I want to know at what biaxial strain in its plane the band gap of Hf2TiSe3S3 (single layer) comes to 0.472 eV, within 0.010 eV, and I determine this from WC calculations run in FLEUR. All structures used here had already been relaxed with PBE. For this check, calculations are possible at 0, +1, +2 and +3 % only, and I cannot add intermediate settings.

My first setting was 0 %, which gives 0.291 eV. I began at one end of the available settings. The value was too low, so the only settings left to try were on one side, and I continued with +1 %. It gave 0.389 eV. A linear estimate from the last two points puts the target near +1.8 %. I ran the closest setting, +2 %, and got 0.478 eV. This meets the target: at +2 % the result is 0.478 eV. The search took three runs.